Which of 10 crystals that contain antimony has a lattice thermal conductivity at 300 K of 16 W/(m K), within 1 W/(m K)? To find out, the lattice thermal conductivity at 300 K is calculated with PET-OMat-S in UPET 0.3.1, one candidate at a time. Earlier calculations supply one number per candidate, the Debye temperature:

```
candidate,structure,elastic Debye temperature (K)
Al6SbP5,P3m1,451.41
In6SbP5,P3m1,256.38
Ga3InSb2As2,P3m1,250.92
Ga7InSb8,F-43m,234.97
Al2In2SbP3,Amm2,311.59
GaIn2Sb3,I-4m2,194.21
Al7Sb2As2P3,R3m,377.26
Al5SbAs3P,R3m,372.03
Ga6SbP5,P3m1,360.53
Li2CuSb,F-43m,308.50
```

A pattern from earlier results for crystals that contain antimony helps here: those whose Debye temperature is higher mostly have a lattice thermal conductivity at 300 K that is higher. For GaIn2Sb3, the first candidate, the result is 8 W/(m K). The value falls short, which calls for a higher Debye temperature. Next comes In6SbP5, with 256.38 K, and it yields 9 W/(m K). Since the result is too low, the search turns to Al2In2SbP3, whose Debye temperature is higher at 311.59 K. Its result is 16 W/(m K). This is the crystal the search was looking for, found after three runs.